One by one, 12 crystals that contain aluminium are calculated with r2SCAN in the unnamed plane-wave code, with the goal of finding a band gap of 2.39 eV within 0.10 eV. Structural relaxation had been carried out beforehand with rVV10, and these structures were used without change. The following table gives the mean atomic mass, already available for all candidates.

| candidate | mean atomic mass (u) |
|---|---|
| Al2B4PN5 (Cm) | 16.52 |
| AlN (P-6m2) | 20.49 |
| AlB3Sb4 (Amm2) | 68.31 |
| AlBSb2 (C2/m) | 70.33 |
| AlBAs2 (C2/m) | 46.91 |
| AlB3As2N2 (Pmm2) | 29.66 |
| AlBN2 (P-6m2) | 16.45 |
| AlB2SbN2 (Cm) | 33.06 |
| AlB3Sb4 (C2/m) | 68.31 |
| AlB2N3 (R32) | 15.10 |
| AlInAs2 (P-3m1) | 72.91 |
| AlBP2 (P-6m2) | 24.93 |

The choice of candidates is guided by earlier results for crystals that contain aluminium, in which a higher mean atomic mass usually came with a smaller band gap.

The first candidate is AlBAs2, and its band gap comes out as 0.00 eV.

Being below the target, this result leads us to AlB2N3, which has a lower mean atomic mass of 15.10 u. The calculation returns 2.70 eV.

From a linear estimate based on the last two results, the target should lie at a mean atomic mass near 18.75 u. The nearest remaining candidate, AlN at 20.49 u, gives 2.41 eV.

The search thus ends with this crystal, which matches the target of 2.39 eV within the tolerance. In total it took three runs.